### Finding the share of Ta replaced by Mo at which TaB2 (P6/mmm) reaches a target volume per atom

The question addressed here is which share of Ta replaced by Mo brings the volume per atom of TaB2 (P6/mmm) to 8.81 Å³, to within 0.02 Å³, and it is answered by a series of PBE calculations with ABINIT 10.8.3. Runs are available at 0, 33.3, 66.7 and 100 % and at no other setting.

The search opens with a run at 0 %, which gives 9.22 Å³. The extreme setting used in the first run produced a value that was too high, which leaves only one side of the range open. The run with 33.3 % follows and gives 9.10 Å³. Since the previous step was in the right direction but too short, we proceed to 66.7 %, where the result is 8.97 Å³. The change moved the value toward the target without reaching it. The next run is therefore made further on, at 100 %, and yields 8.82 Å³. With this value inside the tolerance, the search is complete after four runs.